For Si4Ge3Sn4C5 (Pm), the share of Sn replaced by Pb giving a density of 6.125 g/cm³ within 0.080 g/cm³ is sought by calculation (r2SCAN, the unnamed code). Settings that can be run are limited to 0, 25, 50, 75 and 100 %.

The first calculation, at 100 %, yields 6.894 g/cm³.

The starting setting was the end of the available range, and its value was too high. The search can move in one direction only. Next: 50 %, giving 6.120 g/cm³. The target was 6.125 g/cm³, and this result is within tolerance. Done.